Finding a crystal with a chosen volume per atom among crystals that contain silicon

This section searches 11 crystals that contain silicon for one with a volume per atom of 19.4 Å³. A deviation of 0.6 Å³ is allowed. Each candidate is calculated separately with PET-OMAD-S in UPET.

For all candidates, the mean atomic mass is already available. The following table lists it.

| candidate | mean atomic mass (u) |
|---|---|
| RuSiO4 (Cmmm) | 32 |
| Si5GePb2 (Cm) | 78 |
| Si3N4 (I-43d) | 20 |
| Pt3Si2 (P-3m1) | 128 |
| Au2HgSiTe4 (I-42m) | 142 |
| LiAlSi (half-Heusler) | 21 |
| Mg4SiSn (P4/mmm) | 41 |
| Pd2Pt2Si3Ge (Pm) | 95 |
| ZrSiC2 (R3m) | 36 |
| SrAu2Si2 (I4/mmm) | 108 |
| Cu6SiSn (Pmm2) | 66 |

Among crystals that contain silicon, a higher mean atomic mass mostly goes with a larger volume per atom. This is known from earlier results. It helps us choose the next candidate.

The search begins with Cu6SiSn. Its volume per atom is 12.7 Å³.

The value lies below the target. A crystal with a higher mean atomic mass is therefore next. This is SrAu2Si2, at 108 u. The result is 19.4 Å³.

This crystal meets the target. No further candidates need to be checked.